Out of 12 crystals of space group Pmc2_1, we look for a crystal whose net spin moment per atom comes to 0.660 μB, allowing 0.030 μB. Its net spin moment per atom is computed candidate by candidate with PBE in VASP 6.6.1. Earlier calculations give the volume per atom of each candidate, and these values are listed in the table below.

\begin{tabular}{lr}
\hline
candidate & volume per atom (Å³) \\
\hline
Ca2FePtAs2 & 21.2 \\
CrPt2Si3 & 14.1 \\
Ga2FeCo & 12.9 \\
Y6CoNi & 26.1 \\
Co2MoB3 & 9.4 \\
MgMn4Ge & 13.8 \\
Y6FeNi & 26.0 \\
NbCoPtSi3 & 14.6 \\
FeNiGe2 & 13.6 \\
Fe3CuSbP & 13.5 \\
Mn2Co2SiGe & 12.5 \\
Mn3NiP2 & 11.6 \\
\hline
\end{tabular}

Among crystals of space group Pmc2_1, a larger volume per atom has mostly gone together with a smaller net spin moment per atom in earlier results, and the search uses this to decide which candidate to try. For the first candidate, Mn2Co2SiGe, the net spin moment per atom is found to be 1.206 μB. Since the value lies above the target, we turn to a crystal with a larger volume per atom, namely Ca2FePtAs2 with 21.2 Å³, and obtain 0.000 μB. From the last two points, a straight line reaches the target at a volume per atom of about 16.4 Å³. We therefore calculate NbCoPtSi3, whose volume per atom of 14.6 Å³ is closest, and obtain 0.000 μB. The result falls short of the target. We therefore choose Ga2FeCo, with its smaller volume per atom of 12.9 Å³, and the calculation gives 0.680 μB. With that, the search is over, since this crystal matches the target within the tolerance after four runs.